The question here is which biaxial strain in the (100) plane brings the minimum direct gap of Zr2N2O (I4/mmm) to 3.627 eV within 0.006 eV. It is answered with DSH calculations in VASP. The calculations used crystal structures that had been relaxed beforehand with PBEsol. The choice is limited to 0, +1, +2 and +3 %, because runs were possible only at these settings.

We start at 0 %, which gives 3.710 eV. With the first run at the limit of the range and its value too high, only the settings on the far side were left to try. +1 % came next and gave 3.668 eV. From a straight line through the last two runs, the target should be reached near +2.0 %. The run at +2 %, the nearest available setting, gives 3.626 eV. The difference from the target is within the tolerance, and the search was complete after three runs.